The goal is an elastic constant C13 of 14.1 GPa, with a tolerance of 1.0 GPa, among 12 crystals that contain mercury. We work through them one by one with PBE+D3(BJ) calculations in VASP 6.6.1. Each candidate's volume per atom is already known from earlier calculations, and the table shows them.

| candidate | volume per atom (Å³) |
|---|---|
| HgICl (P-4m2) | 34.0 |
| HgTe (P3_221) | 30.4 |
| ZnHgI4 (P-4m2) | 37.8 |
| HgSe (P3_221) | 25.9 |
| HgPbSe2 (R3m) | 32.0 |
| MgHgI4 (P-4m2) | 39.8 |
| HgPb2TeS2 (P3m1) | 30.2 |
| ZnHgS2 (P3m1) | 22.5 |
| HgS (P3_221) | 23.8 |
| CdHgI4 (P-4m2) | 40.3 |
| HgIBr (P-4m2) | 36.6 |
| MgHgS2 (P3m1) | 24.0 |

So for crystals that contain mercury, the earlier results suggest a rule: when the volume per atom is larger, the elastic constant C13 is mostly lower. We use that to pick candidates.

So we try MgHgS2 first, and the elastic constant C13 is 42.2 GPa. We're over the target, so the next candidate should have a larger volume per atom. ZnHgI4 has 37.8 Å³, and it comes out at 10.3 GPa. A linear estimate from the last two results points to a volume per atom of roughly 36.2 Å³. So we take HgIBr, whose volume per atom is 36.6 Å³, and get 12.2 GPa. A straight line through the last two results puts the target at a volume per atom of about 35.4 Å³. Of the crystals left, HgICl comes nearest with 34.0 Å³, and it gives 14.3 GPa. This is close enough to the target of 14.1 GPa, so the search can stop with this crystal.